Using PBEsol in the unnamed code, I looked for the strain along [1-100] under uniaxial stress at which the mean nearest-neighbour distance of Ti7CN6 (R-3m) equals 2.082 Å to within 0.002 Å. Only the following settings could be computed: -3.6, -2.4, -1.2 and 0 %.

My first run, at 0 %, gives 2.104 Å.

So far the value was too high. It is well established that stretching a crystal usually moves its atoms apart, so the next setting to try was -2.4 %, and it gave 2.081 Å.

Since this is within the tolerance, there was no need for another run.